Finding a crystal with a wanted ionisation energy among films with (11-20) faces

The task is to find which of 8 films with (11-20) faces comes to an ionisation energy of 4.83 eV, allowing 0.07 eV. The candidates are calculated with HSE06+D3(BJ)-ATM in the unnamed plane-wave code, one at a time. For the relaxation of the crystal structures, PBE was used, a different method from the one behind these values. The table below lists the band gap of each candidate, taken from earlier calculations.

| candidate | crystal structure | film | band gap (eV) |
|---|---|---|---|
| LaY4N5(11-20) | R-3m | 3.5 Å | 1.4 |
| Al3In2Sb5(11-20) | R3m | 9.0 Å | 1.4 |
| GaIn3As4(11-20) | R3m | 4.3 Å | 2.1 |
| GaInSb2(11-20) | R3m | 11.4 Å | 1.0 |
| Zn2SeS(11-20) | P3m1 | 5.9 Å | 3.4 |
| InGaZnO4(11-20) | R3m | 5.0 Å | 2.6 |
| CdHgTeS(11-20) | R3m | 8.9 Å | 1.7 |
| Mg3ZnO4(11-20) | R-3m | 6.0 Å | 2.9 |

The choice of candidates was guided by a trend seen in earlier results for films with (11-20) faces: those with a larger band gap mostly have a higher ionisation energy.

1. The first calculation is for Zn2SeS(11-20) and gives 6.64 eV.
2. The value is too high. The next choice is therefore GaIn3As4(11-20), which has a smaller band gap of 2.1 eV, and its result is 5.56 eV.
3. The result lies above the target, so CdHgTeS(11-20) is tried next, as its band gap is smaller (1.7 eV). It gives 5.92 eV.
4. The result for CdHgTeS(11-20) moved away from the target, against the rule of thumb, so the band gap is not all that counts. The search goes on from here. Since the result is above the target, a crystal with a smaller band gap is chosen next. This is GaInSb2(11-20), whose band gap is 1.0 eV, and it gives 4.86 eV.

This is within the tolerance of the target, so this crystal is the one that was looked for.